**Searching crystals that contain cobalt for a given Young's modulus**

We seek, among 12 crystals that contain cobalt, one with a Young's modulus of 103 GPa (tolerance 7 GPa). Candidates are calculated one by one with MACE-MPA-0 in MACE. The candidates and their volumes per atom, as found in earlier calculations, are given in the table.

```
candidate     structure  volume per atom (Å³)
Co4Ni4Si5Ge3         Pm                12.431
Co3Ge2Se2          R-3m                15.048
Co3Ni              P2/m                10.884
CoNiRu2Si8          R3m                14.158
Co5IrW2            Amm2                12.198
TiCo6AgC2        P4/mmm                10.680
TaAlCo2          P4/mmm                12.991
FeCoNi6            Pmm2                11.044
CoNi3B2              C2                 8.774
Co3PtGeS2          R-3m                14.172
Co2PtRuSi8       P4/mmm                14.231
Al3Co2            P-3m1                13.694
```

For crystals that contain cobalt, earlier results show the Young's modulus is mostly lower where the volume per atom is larger. That points the way.

First, Co3Ni: 255 GPa. The value is too high. Moving to a larger volume per atom, Co3PtGeS2 (14.172 Å³) gives 99 GPa. This crystal therefore meets the requirement, which ends the search.